A wanted minimum direct gap for HfSe2 (CdI2 type) by adjusting the strain along [11-20] under uniaxial stress

The aim is the strain along [11-20] under uniaxial stress at which HfSe2 (CdI2 type) has a minimum direct gap of 1.619 eV, to within 0.010 eV. Calculations use r2SCAN+D3(BJ) in VASP 6.6.1. The available settings are -2.4, -1.6, -0.8 and 0 %. No other setting can be run.

The search begins at −2.4 %, with a result of 1.526 eV.

Since the first run already used an end setting and fell short, the remaining candidates all lie on one side of it. Of these, −1.6 % was tried next and gave 1.620 eV.

Since the result is within the tolerance, the search ends.

Between the runs, interpolation puts exactly 1.619 eV at about −1.609 %.